## Finding a crystal with a wanted net spin moment per atom among crystals that contain europium

Which of 12 crystals that contain europium has a net spin moment per atom of 1.195 μB, within 0.070 μB? We calculate the net spin moment per atom for one candidate at a time with PBEsol in VASP. Each candidate's volume per atom, taken from earlier calculations:

| candidate | volume per atom (Å³) |
|---|---|
| Eu2CuAgSb2 (P-6m2) | 24.18 |
| EuTiSO2 (P4/mmm) | 14.65 |
| KEuZn5Pd5 (Cmm2) | 17.64 |
| EuZnGe (Immm) | 21.35 |
| EuNbO3 (cubic perovskite) | 12.85 |
| SrEu2P2O8 (R-3m) | 12.48 |
| EuAuSb (P6_3/mmc) | 25.21 |
| EuAg2Au3 (P6/mmm) | 20.25 |
| EuAg3Hg2 (Cmmm) | 21.88 |
| EuH2 (rutile) | 16.09 |
| LaEuV2O8 (I-4m2) | 14.40 |
| EuGe2 (CdI2 type) | 22.34 |

For crystals that contain europium, earlier results show that a larger volume per atom mostly goes with a larger net spin moment per atom. This guides the choice.

We start with Eu2CuAgSb2, which gives 2.329 μB.

This lies above the target. We move to a smaller volume per atom and pick KEuZn5Pd5 (17.64 Å³). It gives 0.574 μB.

With a straight line through the last two results, we expect the target near a volume per atom of 19.95 Å³. We take EuAg2Au3 (20.25 Å³) and get 1.167 μB.

So this crystal is the one. The search took three runs.